Among 13 crystals that contain nitrogen, we seek one whose minimum direct gap equals 4.386 eV within 0.200 eV, evaluating the candidates one after another with G0W0@PBEsol in VASP 6.6.1. All structures had previously been relaxed with r2SCAN, a different method from the one used for the properties.

For each candidate, the mean atomic mass is already available, as shown in the following table.

| candidate | mean atomic mass (u) |
|---|---|
| ZrSi3Ge2N8 (Cc) | 31 |
| Al5GaN6 (P4/mmm) | 24 |
| AlIn3N4 (Pm) | 53 |
| ScAlIn2N4 (Cm) | 45 |
| ZrPN3 (Amm2) | 33 |
| GaBN2 (P-4m2) | 27 |
| AlGa5N6 (R3) | 38 |
| MgCN2 (R-3m) | 16 |
| NaN3 (R-3m) | 16 |
| KNO3 (R3m) | 20 |
| Si3Ge2SnN8 (Cc) | 33 |
| YScInN3 (I4mm) | 48 |
| B2PN (P-4m2) | 17 |

For crystals that contain nitrogen, earlier results indicate that the minimum direct gap is mostly smaller where the mean atomic mass is higher, and the search made use of this.

1. The first candidate is AlIn3N4, whose minimum direct gap comes out as 0.942 eV.
2. Since the result lies below the target, we turn to a crystal with a lower mean atomic mass, namely ZrPN3 (33 u), which yields 1.708 eV.
3. To raise the result, we choose a crystal with a lower mean atomic mass, KNO3 at 20 u, which gives 7.051 eV.
4. Following a linear estimate of about 26 u for the mean atomic mass, we choose GaBN2, the closest remaining candidate at 27 u, and obtain 4.873 eV.
5. A linear estimate from the last two results places the target near a mean atomic mass of 29 u, so we take ZrSi3Ge2N8, the closest remaining candidate at 31 u, which yields 4.409 eV.

After five runs, ZrSi3Ge2N8 gives 4.409 eV, which meets the target of 4.386 eV.